This section describes a search for the biaxial strain in the (100) plane that brings the band gap of Zr4HfO10 (I4/m) to 3.29 eV, with a tolerance of 0.01 eV. All runs use PBE in CP2K 2026.2. Calculations can be performed only at 0, +0.5, +1 and +1.5 %.

The first run is made at 0 % and gives 3.44 eV.

Because the first run was placed at the end of the available range and its value was too high, the search is restricted to the settings on one side. The next run uses +1 %, and 3.29 eV is obtained.

At +1 %, the calculated value of 3.29 eV is sufficiently close to the target, so no further runs are needed.